**Screening of crystals that contain tantalum for a target density**

Calculations with LDA in SIESTA were performed for one candidate at a time, to identify which of 11 crystals that contain tantalum has a density of 11.59 g/cm³ within 0.40 g/cm³.

The following table lists the known mean atomic mass of each candidate.

```json
[
  {"candidate": "KTaO3", "structure": "R-3", "mean atomic mass (u)": 53.6},
  {"candidate": "Ta3NbC4", "structure": "Pmmm", "mean atomic mass (u)": 85.5},
  {"candidate": "Ta3Nb4N7", "structure": "C2/m", "mean atomic mass (u)": 72.3},
  {"candidate": "TiTaAl6", "structure": "C2/m", "mean atomic mass (u)": 48.8},
  {"candidate": "HfTaSi", "structure": "Fmmm", "mean atomic mass (u)": 129.2},
  {"candidate": "TaNbCo6", "structure": "P-6m2", "mean atomic mass (u)": 78.4},
  {"candidate": "TaVWMoO11", "structure": "R3m", "mean atomic mass (u)": 45.8},
  {"candidate": "TaMo", "structure": "P4/nmm", "mean atomic mass (u)": 138.4},
  {"candidate": "HfTaC2", "structure": "P2/m", "mean atomic mass (u)": 95.9},
  {"candidate": "TaNbW5Mo", "structure": "R3m", "mean atomic mass (u)": 161.1},
  {"candidate": "Ba3Ta2PbO9", "structure": "P-3m1", "mean atomic mass (u)": 75.0}
]
```

The choice of candidates relied on earlier results for crystals that contain tantalum, in which the density is mostly higher where the mean atomic mass is higher.

The search starts with HfTaSi, which gives 13.12 g/cm³. To lower the result, a candidate with a lower mean atomic mass was selected: HfTaC2, with 95.9 u. It gives 14.13 g/cm³. The result for HfTaC2 moved away from the target, contrary to the rule of thumb, so the mean atomic mass alone does not determine the outcome. The search was continued. Since the value exceeds the target, Ta3Nb4N7 was taken next because of its lower mean atomic mass of 72.3 u. The result is 11.57 g/cm³. This crystal meets the criterion, and the search stops here.